We want to find which of 12 crystals of space group P-43m has a minimum direct gap of 2.9 eV, within 0.1 eV. We calculate the minimum direct gap for one candidate at a time with r2SCAN in GPAW 26.7.0. For the geometry, we rely on a prior relaxation with PBEsol.

Each candidate comes with a known mean atomic mass, listed in the table below.

| candidate | mean atomic mass (u) |
|---|---|
| LiAlH4 | 6.3 |
| Cs4SeS4 | 82.1 |
| Si5Sn3 | 62.1 |
| GaAl3N4 | 25.8 |
| Na3CaYSe4 | 57.1 |
| Zr3HfS8 | 59.1 |
| AlGa3Sb4 | 90.4 |
| K4SnO4 | 37.7 |
| Na3CaYS4 | 36.2 |
| Rb4SnS4 | 65.4 |
| GaAl3As4 | 56.3 |
| Ga4As3P | 66.8 |

Earlier results show a trend for crystals of space group P-43m. When their mean atomic mass is higher, their minimum direct gap is mostly smaller, so I let this guide the choice.

We begin the search with Si5Sn3. Its minimum direct gap comes out as 0.8 eV. With the result below the target, we turn to a lower mean atomic mass. The candidate GaAl3N4 has a mean atomic mass of 25.8 u and gives 4.0 eV. From a linear estimate based on the last two results, we expect the target near a mean atomic mass of 38.3 u. The nearest remaining candidate is K4SnO4, at 37.7 u, which yields 3.3 eV. With the result above the target, we turn to a higher mean atomic mass. The candidate GaAl3As4 has a mean atomic mass of 56.3 u and gives 1.7 eV. For the target of 2.9 eV, the rule and the results so far narrow the mean atomic mass to the range between 37.7 u and 56.3 u. None of the remaining candidates lies in that range, so the search finds no crystal. K4SnO4's value of 3.3 eV is the closest I obtain.